# The share of Te replaced by Se at which Te (Pm-3m) reaches the lattice parameter a I was after

Using PET-OMat-S in UPET 0.3.1, I looked for the share of Te replaced by Se at which the lattice parameter a of Te (Pm-3m) equals 3.1979 Å to within 0.0200 Å. The settings available to me were limited to 0, 37.5, 50, 75 and 100 %.

At 75 %, the result is 2.9689 Å. Too low, but a single run does not show which way the value moves. A second run at 50 % gives 2.9799 Å.

Still not there, although the trend is right. A step further, to 0 %, gives 3.2051 Å. That result lies within the tolerance, so three runs were all it took.

The following table collects each of the runs mentioned so far, from first to last.

```
share replaced (%)   a (Å)
75                  2.9689
50                  2.9799
0                   3.2051
```